# Selecting from crystals that contain sulfur by their volumes per atom

Among 11 crystals that contain sulfur, we look for one whose volume per atom comes to 24.16 Å³, allowing 0.30 Å³. The volume per atom is obtained with r2SCAN+D4 in the unnamed code, candidate by candidate. For every candidate the mean atomic mass is known in advance. The values are given below.

```
candidate    structure  mean atomic mass (u)
MgS2              R-3m                 29.48
In2Se2S           Imm2                 83.93
Ga2Ag2Se3S        P3m1                 78.02
Mg2Cd3S5         I-4m2                 54.61
MgCdS2            P3m1                 50.21
CuS           P4_2/mmc                 47.80
In2S3             R-3c                 65.16
Bi2SBr2O         P-4m2                104.30
Cu3AsSe3S          R3m                 66.82
Na2H6SeSO10         P1                 16.15
GaInS2          P6_3mc                 62.17
```

In the search that follows, one guide is the trend seen earlier for crystals that contain sulfur: where the mean atomic mass is higher, the volume per atom is mostly larger as well.

For MgCdS2, the first candidate, the calculation gives 23.78 Å³.

This is too low, so a crystal with a higher mean atomic mass comes next: Mg2Cd3S5, with 54.61 u. It gives 23.99 Å³.

Since this falls within the tolerance, the search is complete and this crystal is the answer.